We want to find the number of layers at which SnSeS (P3m1) has a band gap of 1.24 eV, give or take 0.03 eV. To find it, we run HSE06@PBE in GPAW 26.7.0. One thing to keep in mind: the structures were relaxed beforehand with a different method, PBE+D3(BJ). The set of possible runs is limited to 1, 2, 3 and 5 layers.

Starting at 5 layers, the result is 0.91 eV.

So the opening run was at the edge of the range, and it gave too low a value. There is no room to go further out, which means every remaining candidate is on one side. We take 3 layers next and get 1.26 eV.

That is within the tolerance, so the search ends here, after two runs.